The search covers 11 crystals of space group C2/m. Density is calculated successively with PET-OMat-S+D3(BJ) in UPET 0.3.1 until a value within 0.200 g/cm³ of 8.622 g/cm³ is found.

The candidates and their known mean atomic mass:

```
candidate	mean atomic mass (u)
Sb2TeSe2	106
HfSnSe4	102
TaP2	81
GeSn3O8	46
MgZnCl4	39
BaSe3	94
Li4BrCl3	27
BiSbS3	85
MoSeS	69
BiSbSe3	114
Zr3HfO8	48
```

Among crystals of space group C2/m, a higher mean atomic mass has mostly gone with a higher density in earlier results, and the search uses this. The first candidate is GeSn3O8. Its density is 6.602 g/cm³. The result falls short of the target. The next choice, TaP2, has a higher mean atomic mass of 81 u and gives 8.685 g/cm³. The crystal sought has been found, after two runs.